The task is to find a crystal among 13 crystals of space group Cm that contain phosphorus whose density is 3.515 g/cm³. A deviation of 0.080 g/cm³ is allowed. We calculate one candidate after another with MACE-MPA-0 in MACE 0.3.16. The following table gives the known mean atomic mass of every candidate.

| candidate | mean atomic mass (u) |
|---|---|
| AlGa2InPN3 | 44.3 |
| AlGa2Sb3As4P2 | 74.4 |
| Al4Ga2InAs6P | 60.2 |
| Al3InAs3P | 56.4 |
| AlGa3In2As3P3 | 65.3 |
| Al2InP3 | 43.6 |
| Al3In2As2P3 | 55.3 |
| AlGaInP3 | 50.7 |
| Al8As7P | 48.2 |
| Na2Mg2SbP | 41.2 |
| Ga2In2BiP3 | 83.9 |
| Ga5AsP2N2 | 51.3 |
| GaAlP2 | 39.7 |

Earlier data on crystals of space group Cm that contain phosphorus help here. In these, the density is mostly higher where the mean atomic mass is higher. This tells us which candidate to try. First comes AlGa2Sb3As4P2. The calculated density is 5.006 g/cm³. Too high. We move to a lower mean atomic mass and choose Ga5AsP2N2 (51.3 u). The result is 4.899 g/cm³. The result is above the target. The next candidate should have a lower mean atomic mass. We take GaAlP2, whose mean atomic mass is 39.7 u. It gives 3.147 g/cm³. Draw a straight line through the last two points. It meets the target at a mean atomic mass of about 42.1 u. We take Na2Mg2SbP, with 41.2 u, which gives 2.341 g/cm³. The value for Na2Mg2SbP is further from the target than before. The mean atomic mass alone does not decide the outcome. We keep searching. We are below the target. Next is AlGaInP3, with a higher mean atomic mass of 50.7 u. Its result is 3.708 g/cm³. By a straight line through the last two results, we need a mean atomic mass of about 49.4 u. Al8As7P has 48.2 u, the nearest value left. Its result is 3.477 g/cm³. The tolerance is met. We have found the crystal we were looking for.